### Worked example: which of the crystals that contain niobium has the wanted mean nearest-neighbour distance

We are given 9 crystals that contain niobium. We look for one whose mean nearest-neighbour distance equals 2.680 Å to within 0.020 Å. Each candidate is calculated separately with PET-MAD-S 1.6 in UPET.

We already have the mean atomic mass for each crystal. It is shown in the table.

| candidate | structure | mean atomic mass (u) |
|---|---|---|
| NaLiNb2O4 | P-3m1 | 35 |
| SrLi2Nb2O7 | Cmcm | 33 |
| NaNbO2 | P6_3/mmc | 37 |
| Nb8C3N5 | Pmmm | 53 |
| Ta2Nb4AsP5 | Cm | 80 |
| Nb6AlSb | Pm-3 | 88 |
| Nb12Al2GaSn | Fm-3 | 85 |
| NbW2Si6 | C222 | 70 |
| NbW6 | Fmmm | 171 |

Earlier results for crystals that contain niobium show a trend. Those with a higher mean atomic mass mostly have a larger mean nearest-neighbour distance. We use this to guide the choice.

The first candidate is SrLi2Nb2O7. Its mean nearest-neighbour distance comes out as 2.003 Å. The result falls short of the target. The next candidate should have a higher mean atomic mass. We take NbW6, whose mean atomic mass is 171 u, and obtain 2.742 Å. This is too high. So we choose a crystal with a lower mean atomic mass: Nb6AlSb, with 88 u. It gives 2.660 Å. The result agrees with the target 2.680 Å within the tolerance. The search ends with this crystal after three runs.